Using r2SCAN in VASP, we calculate the mean nearest-neighbour distance of 13 crystals that contain nickel one at a time until one comes to 2.36 Å, within 0.03 Å. The mean atomic mass is already known for every candidate and is listed below.

```
candidate              mean atomic mass (u)
NiPd2IrSi4 (Pm)                       72.01
NiRu2 (Immm)                          86.94
VNiP (half-Heusler)                   46.87
InNiSb (half-Heusler)                 98.42
AlNi3C (Pm-3m)                        43.01
Rb2ZnNiCl6 (P-3m1)                    50.77
Co2NiO4 (spinel)                      34.37
Ni4CuSn5 (P4/m)                       89.19
La2NiO4 (I4/mmm)                      57.22
CoNiRu2Si8 (Cm)                       45.37
HfNi (Cmcm)                          118.59
Cd5NiO6 (P31m)                        59.73
Ti3Ni4 (R-3)                          54.05
```

For crystals that contain nickel, previous results suggest that the mean nearest-neighbour distance is mostly larger where the mean atomic mass is higher. The choice is guided by this.

The first candidate is NiRu2, with a mean nearest-neighbour distance of 2.59 Å. To bring the value down, we pick Cd5NiO6, whose mean atomic mass of 59.73 u is lower. This yields 2.08 Å. From a straight line through the last two results, the target should lie at a mean atomic mass of about 74.67 u. Among the remaining crystals, NiPd2IrSi4 is closest with 72.01 u. Its result is 2.37 Å. This is the crystal we were looking for, and the search ends here.